## Finding the thickness of a film with (101) faces that gives Al2Cu (I4/mcm) a chosen mean nearest-neighbour distance

We vary the thickness of a film with (101) faces for Al2Cu (I4/mcm). The goal is a mean nearest-neighbour distance of 2.463 Å, within 0.001 Å. The calculations use PET-MAD-S 1.6 in UPET. The runs are limited to 3.8, 5.6, 7.5 and 9.4 Å.

The first run is at 7.5 Å. It gives 2.478 Å. The result is above the target. We do not yet know the direction. A second run at 3.8 Å gives 2.457 Å.

The target lies between the results at 3.8 Å and 7.5 Å. So the next run is at 5.6 Å, between the two. It gives 2.463 Å. The tolerance is met. The search took three runs in total.